The aim is to find, among 8 crystals of space group Cm, a crystal whose minimum optical phonon frequency is 125.63 cm⁻¹, to within 4.00 cm⁻¹. Candidates are calculated one after the other using PBE in Quantum ESPRESSO. The table below lists the volume per atom of each candidate, taken from earlier calculations.

```
candidate    volume per atom (Å³)
AlBN2                         8.2
TaNbP2                       16.0
AlGaIn2N4                    13.4
CsLiH4SO5                    13.3
Mg2Cd2TeSe3                  30.0
AlGaInP3                     22.5
YAlGaN3                      13.1
Y2ScNbO7                     16.1
```

For crystals of space group Cm, earlier results point to a simple pattern: the volume per atom and the minimum optical phonon frequency tend to move in opposite directions. A larger volume per atom mostly means a lower minimum optical phonon frequency, and the choice follows from that. The first candidate is Y2ScNbO7, and its minimum optical phonon frequency comes out as 90.67 cm⁻¹. That is below the target. Next comes AlBN2, with a smaller volume per atom of 8.2 Å³, and it gives 123.86 cm⁻¹. The result falls within the tolerance, so this crystal is the answer and no more candidates need checking.